## Setting the minimum direct gap of NaSi2N3 (Cmc2_1) by adjusting the strain along [010] under uniaxial stress

Here I determine the strain along [010] under uniaxial stress at which NaSi2N3 (Cmc2_1) reaches a minimum direct gap of 7.039 eV, within 0.004 eV, by calculation with GLLB-SC in GPAW 26.7.0. The geometries come from a prior relaxation with PBEsol. I can only carry out calculations at -2.4, -1.6, -0.8 and 0 % and at no other setting.

The first run, at 0 %, gives 7.000 eV. Starting from the extreme setting gave a value that is too low, so I move inward to −1.6 %. The result is 7.064 eV. The straight line through the last two runs crosses the target at about −0.97 %. I therefore calculate at −0.8 %, the nearest setting, which yields 7.036 eV. With this I have met the target of 7.039 eV after three runs.